## Screening of crystals of space group C2/m that contain oxygen for a chosen shear modulus

Using VASP with PBE, shear modulus is calculated candidate by candidate to find which of 9 crystals of space group C2/m that contain oxygen reaches 52.9 GPa within 2.0 GPa. Previously calculated values of the formation energy for all candidates are collected in the table that follows.

```
candidate,formation energy (eV/atom)
ZnAg2SnO4,-1.03
Al2Ga2SiO8,-2.47
Mg4ZrSiO8,-2.79
AlGaO3,-2.41
Zr3GeO8,-2.91
ZnSiO3,-2.06
ScAlCu2O4,-2.18
Li2AlGaO4,-2.34
Na2LiCo3O6,-1.37
```

For crystals of space group C2/m that contain oxygen, earlier results show that a higher formation energy mostly goes with a lower shear modulus. This trend guides the choice of the next candidate.

The first candidate, Zr3GeO8, gives a shear modulus of 95.4 GPa. Next is Na2LiCo3O6, whose formation energy of -1.37 eV/atom is higher. Its result is 85.3 GPa. A higher formation energy is needed, and ZnAg2SnO4 (-1.03 eV/atom) is calculated next, returning 31.9 GPa. The search concluded without a match. Based on the results obtained and the rule guiding the selection, the desired crystal should have a formation energy between -1.37 eV/atom and -1.03 eV/atom, yet none of the remaining untried candidates falls within this range. The closest computed value, 31.9 GPa, was found for ZnAg2SnO4.